At which strain along [110] under uniaxial stress does the uniaxial stress of LiLaZn4Ge4 (P4mm) come to -1.0 GPa? We accept results within 0.2 GPa. The calculations use PBEsol in VASP. Only the following settings are possible for the runs: -3, -1.5, +1.5 and +3 %.

At +1.5 %, the first run gives 0.8 GPa. The value so far is too high. We know that more stretching needs more tensile stress. So the next run used -3 %. It gave -2.5 GPa. Fitting a straight line to the last two runs, we expect the target at about -1.0 %. We run at -1.5 %, as close as we can get. The result is -0.9 GPa. This meets the target. The setting is -1.5 %, and the value is -0.9 GPa. The search took three runs.